The aim is to find the thickness of a film with (11-20) faces at which GaAlSb2 (R3m) attains an ionisation energy of 4.69 eV, to within 0.01 eV. Calculations with PBE in VASP provide the answer. We restrict the runs to 4.4, 6.6, 8.8 and 11 Å, and no intermediate settings are computed.

Starting at 4.4 Å, we find 4.97 eV. With the first run at the edge of the range and its value too high, every remaining candidate lies on one side. The search turns to 6.6 Å and obtains 4.75 eV. Still short of the target after a step in the right direction, the search proceeds to 8.8 Å and finds 4.69 eV. This is within the tolerance of the target value, so the search ends.